At what strain along [1-100] under uniaxial stress does CdSnS3 (R3m) have a volume per atom of 21.856 Å³, within 0.010 Å³? PBE+D3(BJ) runs in VASP 6.6.1 are used to find out. The available settings are -3, -1.5, 0, +1.5 and +3 %, and nothing in between can be run.

The first run, at 0 %, gives 21.652 Å³.

Current value: too low. It is known that stretching a crystal usually gives it more volume. Accordingly, +1.5 % comes next and gives 21.736 Å³.

The last two results, joined by a straight line, point to about +3.6 %. At +3 %, the closest setting, the value is 21.852 Å³.

Here the search ends, since the result is within the tolerance.